## Finding the strain along [0001] under uniaxial stress that gives La2O3 (P-3m1) a target transverse strain

This section finds the strain along [0001] under uniaxial stress that gives La2O3 (P-3m1) a transverse strain of −0.270 %. The tolerance is 0.050 %. PBE calculations in VASP are used. The available settings are -2, -1, +1 and +2 %. No other settings can be run.

A first calculation at −2 % yields 0.510 %.

So far the value is too high. We know that a crystal that is stretched in one direction usually shrinks across it. The search therefore moves to +1 % and obtains −0.243 %. This value is within the tolerance of the target. The search took two runs in total.